# Search over thickness of a film with (110) faces for a target work function of InTe (rock salt)

The task is to find the thickness of a film with (110) faces at which the work function of InTe (rock salt) reaches 4.468 eV, within 0.010 eV. This is determined by calculations with PBEsol in GPAW. Calculations are available only at the following settings: 4.4, 8.7, 13.1 and 17.4 Å.

The search starts at 13.1 Å, with a result of 4.367 eV. Too low. With a single point the direction is undetermined, so 4.4 Å is tried next and gives 4.611 eV. Between 4.4 Å and 13.1 Å the result crosses the target, so 8.7 Å is chosen next, giving 4.465 eV. This meets the target of 4.468 eV within the tolerance, and the search stops here.